I looked for the shear strain between [1-100] and [0001] at which the mean nearest-neighbour distance of Zr3Hf2NbN6 (P3m1) hits 2.212 Å (tolerance 0.001 Å), using PBEsol in the unnamed plane-wave code. Runs are only available at 0, +1.2, +2.4 and +3.6 %.

A first run at +1.2 % gives 2.231 Å. That is too high, and one run doesn't tell which way to go, so I tried 0 %: 2.239 Å. A straight line through the last two runs reaches the target at about +4.0 %. The nearest available setting is +3.6 %, which gives 2.212 Å. That is close enough, so the search stops after three runs.

All runs, in the order they were made:

| strain (%) | mean nearest-neighbour distance (Å) |
|---|---|
| 1.2 | 2.231 |
| 0 | 2.239 |
| 3.6 | 2.212 |